## Search over pressure for the minimum direct gap of AsCl5 (C2/m)

Calculations with r2SCAN+D3(BJ) in GPAW 26.7.0 were used to find the pressure at which the minimum direct gap of AsCl5 (C2/m) came to 1.738 eV, to within 0.010 eV. The crystal structures had been relaxed with HSE06+D3 before these calculations. Runs were available for 0, 0.5, 1, 1.5 and 2 GPa, and only for these.

A first run was made at 0 GPa. It gave 1.495 eV.

Next came 0.5 GPa, which gave 1.590 eV. It was chosen because the first run, made at an extreme setting, had given a value that was too low, leaving settings on one side only.

A linear estimate from the last two runs put the target at about 1.28 GPa. The run was made at 1.5 GPa, the closest setting available, and gave 1.704 eV.

A straight line through the last two runs reached the target at about 1.80 GPa. The nearest available setting was 2 GPa, which gave 1.732 eV.

This lay close enough to 1.738 eV, and the search was ended after four runs.